Which of 10 films with (110) faces that contain palladium has a maximum atomic spin moment of 0.96 μB, within 0.10 μB? To find out, the maximum atomic spin moment is calculated with PBE in GPAW 26.7.0, one candidate at a time.

Each candidate's density of states near the Fermi level has been calculated before. The values are as follows.

| candidate | crystal structure | film | DOS within 0.2 eV of the Fermi level (states/eV per atom) |
|---|---|---|---|
| NiAu2Pd(110) | P4/mmm | 6.2 Å | 1.280 |
| MnCoPd2(110) | Pmmm | 4.4 Å | 1.016 |
| MnAlNiPd(110) | P4mm | 4.2 Å | 0.555 |
| Fe3Pd2Pt(110) | P4/mmm | 5.8 Å | 0.937 |
| Fe2PdPt(110) | P4/mmm | 5.8 Å | 0.922 |
| MnZnPd2(110) | Pmmm | 9.0 Å | 0.398 |
| NiPd(110) | P4/mmm | 9.6 Å | 1.617 |
| MnCo2Pd(110) | P4mm | 7.8 Å | 0.886 |
| Co2PdPt(110) | Pmmm | 6.5 Å | 1.131 |
| FePd(110) | P4/mmm | 3.8 Å | 1.048 |

A pattern from earlier results for films with (110) faces that contain palladium helps here: those whose density of states near the Fermi level is higher mostly have a maximum atomic spin moment that is smaller. Calculated first, MnZnPd2(110) yields a maximum atomic spin moment of 3.94 μB. The result is too high. Aiming lower, we pick a candidate with a higher density of states near the Fermi level, namely Co2PdPt(110) with 1.131 states/eV per atom, and obtain 2.04 μB. A straight-line estimate from the last two runs calls for a density of states near the Fermi level of around 1.548 states/eV per atom. Next comes NiPd(110), the nearest remaining candidate at 1.617 states/eV per atom, which gives 0.94 μB. The value lies within the tolerance, which makes this crystal the answer to the search.